# Matching a target transverse speed of sound among crystals of three elements

Question: which of 12 crystals of three elements reaches a transverse speed of sound of 3.5 km/s, within 0.1 km/s? Candidates are taken one by one and calculated with PBEsol in the unnamed code. We already have the mean atomic mass for all candidates, as listed here.

| candidate | mean atomic mass (u) |
|---|---|
| KLuTe2 (R-3m) | 117 |
| Ti3Al2Mo (P-3m1) | 49 |
| ZnCdO2 (Cm) | 52 |
| Ti3CrN4 (Pm-3m) | 31 |
| AlCuPt2 (I4/mmm) | 120 |
| MoSiC2 (R3m) | 37 |
| Zr3CN2 (P-3m1) | 52 |
| Al3AsN2 (I-4m2) | 31 |
| ZnSiSb2 (I-42d) | 84 |
| ZnBe6Ni (R-3m) | 22 |
| Ce2CuO4 (I4/mmm) | 58 |
| ZrTi2C (Cmmm) | 50 |

In previous results for crystals of three elements, the transverse speed of sound is mostly lower when the mean atomic mass is higher. That trend guides which candidate to try.

Candidate 1 is ZnBe6Ni. The calculation gives 4.3 km/s.

Since the value lies above the target, we take Ti3Al2Mo, whose mean atomic mass is higher at 49 u. Its result is 3.7 km/s.

From the last two results, a straight line meets the target at a mean atomic mass of roughly 58 u. Among those left, Ce2CuO4 is nearest with 58 u, and its result is 3.0 km/s.

Below the target. Next is ZrTi2C, with a mean atomic mass of 50 u, which is lower. The calculation gives 3.5 km/s.

That matches the target 3.5 km/s within the tolerance, and the search ends after four runs.